# Finding the shear strain between [010] and [100] at which Cu3Sn (Pmmn) reaches a target mean nearest-neighbour distance

Problem: for Cu3Sn (Pmmn), which shear strain between [010] and [100] brings the mean nearest-neighbour distance to 2.580 Å within 0.001 Å? Each trial is a PBEsol calculation in SIESTA. The available settings are limited to 0, +1.5, +3 and +4.5 %.

The first run, at 0 %, gives 2.584 Å.

Result of the first run: too high, at the end of the range. Hence the search continues on the one remaining side, with +1.5 %, which gives 2.580 Å. This lies within the tolerance, so the search ends after two runs.